# Biaxial strain in the (001) plane as a handle on the density of CdSnSb2 (I-42d)

The question here is which biaxial strain in the (001) plane brings the density of CdSnSb2 (I-42d) to 5.734 g/cm³, with a tolerance of 0.007 g/cm³. The runs were done with PBEsol in GPAW. We can run the calculations at -1.5, -0.75, 0, +0.75 and +1.5 %, and at no other settings.

The first run, at 0 %, gives 5.806 g/cm³. Our value is too high. It is known that stretching a crystal usually lowers its density. Following that, we try +1.5 % and obtain 5.738 g/cm³. This result is close enough to 5.734 g/cm³, so we stop here.